Goal: find the biaxial strain in the (001) plane at which the band gap of MgZnSe2 (P-4m2) equals 2.47 eV to within 0.01 eV. Method: mBEEF calculations in VASP. The available settings are 0, +0.75, +1.5 and +2.25 %. Values between them cannot be run.

We start at 0 %. The result is 2.66 eV.

The result of the first run, made at the edge of the range of settings, was above the target. This leaves settings on one side only. Of these, +0.75 % is run next, with the result 2.60 eV.

A linear estimate from the last two runs puts the target near +2.37 %. We use the closest available setting, +2.25 %. It gives 2.47 eV.

This result is within the tolerance, and the search ends after three runs.

Here are all the runs from the steps above, in the order in which they were made.

```
strain (%)  band gap (eV)
0                    2.66
0.75                 2.60
2.25                 2.47
```